Which of 12 crystals of space group P4/mmm that contain platinum has a mean nearest-neighbour distance of 2.57 Å, within 0.01 Å? The mean nearest-neighbour distance is calculated for one candidate at a time. The calculations use SevenNet-l3i5 in SevenNet 0.13.0. For each candidate, the mean atomic mass is known in advance. It is shown below.

| candidate | mean atomic mass (u) |
|---|---|
| Ti4Co5Pt | 68 |
| Al5Pt | 55 |
| InPt5Si | 160 |
| CdPt | 154 |
| In4AgPt | 127 |
| NiPt | 127 |
| Fe7Pd6Pt | 87 |
| Al2NiPt | 77 |
| FeNi6Pt | 75 |
| HfCoPt6 | 176 |
| MnPt | 125 |
| Mn2Ni5Pt | 75 |

Earlier results for crystals of space group P4/mmm that contain platinum show a trend. Those with a higher mean atomic mass mostly have a larger mean nearest-neighbour distance. This guides the choice. Start with Mn2Ni5Pt. The calculation gives 2.53 Å. The result is below the target. A crystal with a higher mean atomic mass is needed. Fe7Pd6Pt has a mean atomic mass of 87 u, and it gives 2.66 Å. A linear estimate from the last two results gives a mean atomic mass of about 79 u. Al2NiPt is nearest among those left. Its mean atomic mass is 77 u, and it gives 2.57 Å. The search ends here. This crystal is the one sought.